## Finding the right share of Al replaced by Ga for the electronic permittivity of LiAlO2 (R-3m)

We looked for the share of Al replaced by Ga that brings the electronic permittivity of LiAlO2 (R-3m) to 2.80, with a tolerance of 0.02, using AK13 in VASP. The geometries were relaxed first, using PBEsol, and then kept fixed for these calculations. The calculations could be done at 0, 33.3, 66.7 and 100 % only.

The first run, at 33.3 %, gives 2.96. The value is above the target, but from a single run we do not know in which direction to move. A second run at 0 % gives 2.80. That lies within the tolerance of the target, so no more runs are needed.